Among 12 films that contain arsenic, one with an electron affinity of 4.860 eV, within 0.030 eV, is sought. Each candidate gets its own PBE calculation in Quantum ESPRESSO.

Each candidate and its band gap, computed earlier:

| candidate | crystal structure | film | band gap (eV) |
|---|---|---|---|
| In3AsPN(11-20) | P3m1 | 8.1 Å | 0.6 |
| Al3B2As3P2(11-20) | R3m | 7.5 Å | 0.8 |
| Ga2BiAs(11-20) | P3m1 | 6.5 Å | 0.3 |
| In2AsP(110) | – | 8 Å, As at the surface | 1.1 |
| Al2SbAs(11-20) | P3m1 | 6.3 Å | 0.6 |
| Ga3SbAsP(010) | Cm | 4.1 Å | 1.4 |
| Co2SbAsS2(001) | P2_1 | 17.2 Å | 0.3 |
| AlGa2In2As5(11-20) | R3m | 4.2 Å | 1.6 |
| Al4GaSb2As3(11-20) | R3m | 6.3 Å | 0.2 |
| Ga2In3As3P2(11-20) | R3m | 4.2 Å | 1.7 |
| GaAs(110) | zinc blende | 12.2 Å | 0.9 |
| KMgAs(100) | P4/nmm | 11.4 Å | 0.8 |

Earlier results for films that contain arsenic show that those with a larger band gap mostly have a smaller electron affinity. This guides the choice. A first calculation for Al3B2As3P2(11-20) gives 4.408 eV. Since the value is too low, Ga2BiAs(11-20) is tried next for its smaller band gap of 0.3 eV. It gives 4.345 eV. Against the rule of thumb, Ga2BiAs(11-20) moved the result away from the target. So the band gap is not the only factor. Searching on. To raise the result, the next crystal has a smaller band gap: Al4GaSb2As3(11-20), at 0.2 eV. Its calculation gives 4.875 eV. That matches the target of 4.860 eV within the tolerance. Search done after three runs.